Target: mean nearest-neighbour distance of MgSnTeSe (P-6m2) equal to 2.6895 Å, within 0.0020 Å. The pressure needed is found from LDA calculations in SIESTA. No settings other than 0, 0.5, 1 and 1.5 GPa can be run.

The search begins at 0 GPa, which gives 2.7020 Å. Result so far: too high. It is known that pressure usually brings the atoms closer together. Accordingly, 1 GPa was run next and gave 2.6773 Å. The last two runs, joined by a straight line, put the target near 0.51 GPa. At 0.5 GPa, the nearest available setting, 2.6891 Å is obtained. This meets the target of 2.6895 Å within the tolerance. No further runs were made.